### Crystals that contain boron selected by degree of spin polarisation near the Fermi level

Among 12 crystals that contain boron, one with a degree of spin polarisation near the Fermi level of 48.85 % within 3.00 % is sought. Candidates are calculated one after another using r2SCAN in VASP 6.6.1. Values of volume per atom for the candidates, obtained in earlier calculations, are collected in the table below.

```
candidate  structure  volume per atom (Å³)
Fe2B          I4/mcm                 9.147
Mn4AlInB4       Cmmm                10.566
FeCo2NiB4         Pm                 7.749
PrB6           Pm-3m                10.147
FeCo2NiB4       Amm2                 7.758
CeB6           Pm-3m                 9.973
MnB2          P6/mmm                 7.998
Fe2MoB4         Immm                 8.271
GdRh3B         Pm-3m                14.797
EuB6           Pm-3m                10.219
AlInFe4B4       Cmmm                 9.738
FeB             Cmcm                 8.073
```

The choice of candidates rests on a trend seen in earlier results for crystals that contain boron, where a larger volume per atom mostly comes with a higher degree of spin polarisation near the Fermi level.

CeB6 is taken first and gives 77.21 %. The value lies above the target. The search therefore moves to FeB, with a smaller volume per atom of 8.073 Å³, and obtains 48.88 %. This crystal thus meets the target of 48.85 % within the tolerance and ends the search after two runs.